Goal: a Fermi velocity of 5.0 ×10⁵ m/s, within 0.2 ×10⁵ m/s, among 9 crystals with the Heusler structure. Candidates are calculated singly with SCAN in GPAW 26.7.0. The structures used here come from an earlier relaxation with PBEsol.

The mean atomic mass of each candidate is already known and is listed below.

| candidate | mean atomic mass (u) |
|---|---|
| LiPd2Bi | 107 |
| TiNbAl2 | 49 |
| Lu2MgGa | 111 |
| YInAu2 | 149 |
| AgPd2Bi | 132 |
| TiNbRu2 | 86 |
| YInAg2 | 105 |
| YInCu2 | 83 |
| AuPd2Bi | 155 |

Guide for the search: in earlier results for crystals with the Heusler structure, a higher mean atomic mass mostly came with a higher Fermi velocity.

Starting with AgPd2Bi, the Fermi velocity comes out as 8.4 ×10⁵ m/s. Too high, so we move to a lower mean atomic mass. For YInCu2, with 83 u, the result is 7.4 ×10⁵ m/s. Above the target: the next choice is TiNbAl2, with a lower mean atomic mass of 49 u, giving 3.8 ×10⁵ m/s. The search ends without a match. From the results so far and the rule that guided the search, the wanted crystal should have a mean atomic mass between 49 u and 83 u. None of the untried candidates falls in that range. The closest result is that of TiNbAl2, with 3.8 ×10⁵ m/s.